A work function of 3.310 eV, within 0.070 eV, is wanted from one of 9 films with (010) faces that contain silicon. Calculations with PBEsol in VASP test the candidates one after another. The table below shows the mean nearest-neighbour distance of each candidate, as found in earlier calculations.

```
candidate	crystal structure	film	mean nearest-neighbour distance (Å)
NbW2MoSi8(010)	Cmmm	4.0 Å	2.49
Pt4Si2GeSn(010)	–	12 Å, Sn at the surface	2.43
YTaSi2(010)	Pmc2_1	15.9 Å	2.57
NiSi(010)	Pmmn	11.5 Å	2.31
Si3Sn2C(010)	Imm2	5.9 Å	2.20
Ti2SiGe(010)	C2/m	5.4 Å	2.62
NiPdSi2(010)	Pmn2_1	5.4 Å	2.33
PtSi(010)	Pnma	10.8 Å	2.38
CeSi(010)	Pnma	3.8 Å	2.66
```

In films with (010) faces that contain silicon, a larger mean nearest-neighbour distance tends to come with a smaller work function. Earlier results show this, and it steers the next pick.

1. Starting with NiPdSi2(010), we obtain 4.958 eV.
2. Since the value is too high, the next candidate has a larger mean nearest-neighbour distance. That is CeSi(010), with 2.66 Å. Its result is 2.835 eV.
3. A linear estimate from the last two points gives a mean nearest-neighbour distance of about 2.59 Å. Of those left, YTaSi2(010) comes nearest, with 2.57 Å. It gives 3.282 eV.

So this crystal is the one. The search took three runs.